## Screening crystals of space group R3m that contain sulfur for a target band gap

Among 12 crystals of space group R3m that contain sulfur, we look for a band gap of 2.172 eV, allowing 0.100 eV. Candidates are calculated one after another with RPBE in SIESTA.

Earlier calculations provide the following mean nearest-neighbour distances for the candidates.

| candidate | mean nearest-neighbour distance (Å) |
|---|---|
| MgZnSeS | 2.45 |
| ZnHgSeS | 2.47 |
| CdPbTeS | 2.98 |
| ZnCdSeS | 2.46 |
| Mg5TeSe2S2 | 2.59 |
| ZnBe3Te3S | 2.34 |
| Mg4Se3S | 2.59 |
| BaPbSO | 2.80 |
| Mg2TeS | 2.60 |
| ZnBe3Se3S | 2.23 |
| Cd2TeS | 2.68 |
| Hg5TeSe2S2 | 2.71 |

Earlier results for crystals of space group R3m that contain sulfur show that those with a larger mean nearest-neighbour distance mostly have a smaller band gap, which guides our choice among them.

1. The first candidate is Mg2TeS, with a band gap of 1.571 eV.
2. The result is below the target. Next is ZnHgSeS, with a smaller mean nearest-neighbour distance of 2.47 Å, giving 0.436 eV.
3. For ZnHgSeS, the value went the wrong way despite its mean nearest-neighbour distance, which shows that other factors matter too. The search goes on. Since the value falls short, we try ZnBe3Se3S, whose mean nearest-neighbour distance is smaller at 2.23 Å. It gives 2.864 eV.
4. A linear estimate from the last two points suggests a mean nearest-neighbour distance near 2.30 Å. Of those left, ZnBe3Te3S, at 2.34 Å, comes closest and yields 2.124 eV.

This crystal is the one we were looking for, and the search ends here after four runs.